### Search over biaxial strain in the (110) plane for a target band gap of ZnGeAs2 (I-42d)

I wanted to find the biaxial strain in the (110) plane at which ZnGeAs2 (I-42d) had a band gap of 0.170 eV, to within 0.005 eV, and ran PBEsol calculations in GPAW 26.7.0 to find it. Runs were possible at -1.5, -1, -0.5 and 0 % and at no other settings.

At −1.5 %, the first result was 0.272 eV.

The result from the first run, made at an end setting, was too high. Because no setting existed past that end, the search could only continue in one direction, and −1 % gave 0.235 eV.

The last two runs, joined by a straight line, pointed to about −0.12 %. The closest setting I could use was 0 %, and it gave 0.167 eV.

That was within the tolerance of the target, so the search stopped there.

The table below lists every run from above, in the order it was made.

| strain (%) | band gap (eV) |
|---|---|
| −1.5 | 0.272 |
| −1 | 0.235 |
| 0 | 0.167 |